This search looks for the biaxial strain in the (001) plane that gives Co9Ni2Pt (P4/mmm) a volume per atom of 10.812 Å³, within 0.020 Å³. All runs use PBEsol in VASP. Calculations can be done for 0, +1.5, +3 and +4.5 % and for no other settings.

Starting point: +3 %. Result: 11.045 Å³.

Stretching a crystal usually gives it more volume. The value so far is too high. So +1.5 % is tried next. It gives 10.931 Å³.

The last two points on a straight line give about −0.1 % for the target. The run goes to 0 %, the nearest option, and gives 10.808 Å³.

Target met: 0 % gives 10.808 Å³. Runs made: three runs.